This page tracks a search for the pressure that brings the band gap of HfO2 (fluorite) to 4.11 eV within 0.01 eV, with each run done in GPAW at the MS2 level. The calculations can only be carried out at 0, 4, 8 and 12 GPa, so the answer has to come from among these settings.

Starting from 0 GPa, the result is 4.00 eV. The first run used the setting at the very end of the range, and its result came out too low. That leaves only the settings on one side of it, so the next run used 4 GPa, which gave 4.04 eV.

A linear estimate based on the last two runs suggests about 11.0 GPa, so the next run is at 12 GPa, which comes out at 4.11 eV. With that, the result sits within the tolerance of the target, and the search closes after three runs.